Using PBEsol in VASP, the share of Cu replaced by Pd was adjusted from run to run to bring the distance to the site's neighbours of Cu4Ag3Pt (Pmm2) to 2.693 Å, within 0.001 Å. The available settings are limited to 0, 6.25, 12.5 and 25 %.

A first calculation at 0 % returns 2.655 Å.

An undershoot at the very first run, which used the outermost setting, leaves a single direction open. Moving one step in that direction, to 6.25 %, gives 2.693 Å.

That lies close enough to 2.693 Å, and the search stops after two runs.